For TiWO5 (Pmn2_1), the aim is a strain normal to the plane of 0.6 %, within 0.1 %, and the quantity to be varied is the biaxial strain in the (001) plane. The calculations were carried out at the PBE level in the unnamed code. Calculations are, however, available only at -1, -0.5, +0.5 and +1 %, so the answer must be drawn from these settings alone.

We begin at -0.5 %, which gives 0.4 %.

-1 % is the setting taken next. The reasoning is straightforward: the value is at present too low, and a crystal that is stretched in a plane usually gets thinner across it. At -1 % the calculation gives 0.9 %.

Between the neighbouring settings -1 % and -0.5 % the result passes through the target of 0.6 %, but neither setting brings it within the tolerance. The nearest result is that of -0.5 %, namely 0.4 %. Interpolating linearly, the target would be reached at approximately -0.70 %.